The question is which of 13 crystals that contain molybdenum has a density of 5.417 g/cm³, to within 0.400 g/cm³. The density is calculated for one candidate at a time with UPET at the PET-OMAD-S level.

The mean atomic mass is already known for every candidate and is listed in the following table.

\begin{tabular}{lr}
\hline
candidate & mean atomic mass (u) \\
\hline
WMo3 (Fm-3m) & 117.9 \\
La3Mo2N3O4 (I-4m2) & 59.6 \\
W3Mo (Immm) & 161.9 \\
WMo (P4/mmm) & 139.9 \\
ReMoO6 (P4mm) & 47.3 \\
TaMo2 (Fmmm) & 124.3 \\
TiMoSi4 (C2/m) & 42.7 \\
WMoO6 (Fm-3m) & 47.0 \\
MoSiGe (Pmc2\_1) & 65.6 \\
WMo3N2 (Cm) & 83.3 \\
W3Mo2 (I4/mmm) & 148.7 \\
CaMoO4 (I4\_1/a) & 33.3 \\
Ti4Ta2NbMoC8 (Pm) & 52.4 \\
\hline
\end{tabular}

For crystals that contain molybdenum, previous results indicate that the density tends to be higher when the mean atomic mass is higher. This tendency informs which candidate is tried. We begin with La3Mo2N3O4, which gives 7.340 g/cm³. To lower the result, a candidate with a lower mean atomic mass is needed, and TiMoSi4 (42.7 u) is calculated next, giving 5.232 g/cm³. This is the crystal that was sought, and the search ends after two runs.